Target: a minimum direct gap of 1.1 eV, within 0.2 eV, among 12 crystals of three elements. Candidates are calculated sequentially with HSE06+D3(BJ) in the unnamed code.

The table below gives the known mean atomic mass of every candidate.

| candidate | structure | mean atomic mass (u) |
|---|---|---|
| HfTiO6 | Pm | 40.3 |
| ZrHf3S8 | P-3m1 | 73.6 |
| SiGeO4 | I4_1/a | 27.5 |
| ZnH6C2 | P2_1/c | 10.6 |
| H3C4O | P2_1/c | 8.4 |
| SiGeS4 | I4_1/a | 38.2 |
| Sn3SeS5 | R3 | 66.2 |
| C4S3Br4 | P-1 | 42.2 |
| GaInS3 | Cmc2_1 | 56.1 |
| TeH3C4 | P2_1/c | 22.3 |
| H9C14I | Pnma | 12.7 |
| Ga4Te3Se | Pm | 92.6 |

In earlier results for crystals of three elements, crystals whose mean atomic mass is higher mostly have a minimum direct gap that is smaller. This trend steers the search.

1. The search starts with ZnH6C2. Its minimum direct gap comes out at 5.7 eV.
2. Too high. The next choice is Ga4Te3Se, whose mean atomic mass of 92.6 u is higher, and it yields 1.0 eV.

This is the crystal the search was looking for, so it ends here.